### CoNi2Cu3P3 (Amm2): finding the biaxial strain in the (010) plane that gives a chosen volume per atom

Which biaxial strain in the (010) plane brings the volume per atom of CoNi2Cu3P3 (Amm2) to 11.299 Å³, within 0.008 Å³? Calculations with PET-MAD-S 1.6, carried out in UPET 0.3.1, settle this. Calculations can be run only at the settings -1.5, -1, -0.5 and 0 %.

At 0 %, the calculation yields 11.467 Å³. The current value is too high. Since stretching a crystal usually gives it more volume, the setting should move accordingly. The next run uses -0.5 %. Its value is 11.412 Å³. A straight line through the last two runs reaches the target at about -1.53 %. The nearest available setting is -1.5 %, and it gives 11.304 Å³. This value is close enough to the target of 11.299 Å³. No further run is needed.